I wanted to find, among 9 crystals that contain cadmium, one with an effective hole mass of 0.44 mₑ give or take 0.01 mₑ. Each candidate was calculated in turn with WC in SIESTA. For each candidate, the minimum direct gap is known from earlier calculations and is shown below.

```
candidate          minimum direct gap (eV)
TlCdI3 (Cmcm)                          2.1
Mg2Cd3Te5 (R3m)                        1.1
Zn3CdHgS5 (R3m)                        0.8
MgCd3S4 (Amm2)                         1.5
Ga2CdS4 (I-4)                          2.2
MgCd2HgTe4 (Cm)                        0.8
MgZnCdTe3 (P3m1)                       1.1
Be3Cd3Se5S (P3m1)                      0.9
HfCdN2 (I4_1/amd)                      1.7
```

I chose the next candidate using a trend from earlier results: for crystals that contain cadmium, a larger minimum direct gap mostly means a larger effective hole mass.

The first candidate is Zn3CdHgS5, and its effective hole mass comes out as 0.35 mₑ. The value is too low, so Mg2Cd3Te5 is tried next for its larger minimum direct gap of 1.1 eV. It gives 0.25 mₑ. That result for Mg2Cd3Te5 goes against the trend, so the minimum direct gap alone doesn't decide it. I continued from this point. To bring the value up, HfCdN2 is chosen for its larger minimum direct gap (1.7 eV). Result: 0.56 mₑ. A straight line through the last two results puts the target at a minimum direct gap of about 1.5 eV. Of the candidates left, MgCd3S4 comes nearest with 1.5 eV, and it gives 0.43 mₑ. This is the one, and the search ends here.